We want to find the biaxial strain in the (110) plane at which Hf3TiCN3 (P4mm) has a volume per atom of 11.32 Å³, to within 0.04 Å³. The calculations are done with r2SCAN in VASP 6.6.1. The runs can only be carried out at the following settings: -2, -1, 0, +1 and +2 %.

The first run, at -1 %, gives 11.15 Å³. Known from physics: stretching a crystal usually gives it more volume. With the current value too low, the search moves to +1 % and obtains 11.51 Å³.

A straight line through the two latest points gives about -0.1 %. We run the nearest available setting, 0 %, and get 11.33 Å³. That meets the target of 11.32 Å³: at 0 % the result is 11.33 Å³. The search took three runs.